This search seeks the pressure at which the lattice parameter c of Ge9Sn (Imm2) equals 5.834 Å within 0.007 Å, computed with GFN1-xTB in tblite. Calculations are available only at 0, 2, 4 and 6 GPa.

The run at 4 GPa returns 5.728 Å. Because pressure usually shortens the lattice parameters, a value that is too low points to 0 GPa. It gives 5.830 Å. This satisfies the tolerance, and the search is complete after two runs.